Screening crystals of space group R3m by density

The aim is to find, among 9 crystals of space group R3m, a crystal whose density comes to 6.0 g/cm³ within 0.1 g/cm³. The density of one candidate at a time is calculated with PBEsol in VASP.

The following table lists the candidates together with their mean atomic masses, which were available beforehand.

| candidate | mean atomic mass (u) |
|---|---|
| B2CS | 16.42 |
| Al2GaIn2P5 | 50.82 |
| Al3In2P4N | 44.85 |
| ScAgTe2 | 102.01 |
| GaBP2 | 35.62 |
| In3AgAu2 | 141.04 |
| B7Sb4P3 | 46.83 |
| YGa3B3 | 47.21 |
| CuTeCN | 54.29 |

In earlier results for crystals of space group R3m, a higher density mostly appears together with a higher mean atomic mass, and the search used this relation to decide which candidates to calculate.

The search starts with YGa3B3, whose density comes out at 4.7 g/cm³.

Being below the target, this calls for a higher mean atomic mass. The next candidate is therefore Al2GaIn2P5, whose mean atomic mass of 50.82 u leads to 3.8 g/cm³.

Contrary to the rule of thumb, Al2GaIn2P5 took the value further from the target. The mean atomic mass evidently does not decide the outcome by itself, and the search goes on. Since the value lies below the target, the search moves to a higher mean atomic mass and takes ScAgTe2 (102.01 u), which yields 6.0 g/cm³.

That result matches the target of 6.0 g/cm³, so this crystal is the one that was sought.